On the biaxial strain in the (001) plane required for a prescribed band gap of K2MgH4 (I4/mmm)

The target is a band gap of 3.339 eV for K2MgH4 (I4/mmm), within 0.005 eV. The corresponding biaxial strain in the (001) plane is located by a sequence of PBEsol calculations in VASP. Only the settings 0, +1.2, +2.4 and +3.6 % are accessible to the calculations.

Starting at +2.4 %, the calculation returns 3.272 eV.

The first result lies below the target, but the direction in which to proceed cannot be inferred from one run. At 0 %, the value is 3.336 eV. With this result inside the tolerance, the search ends.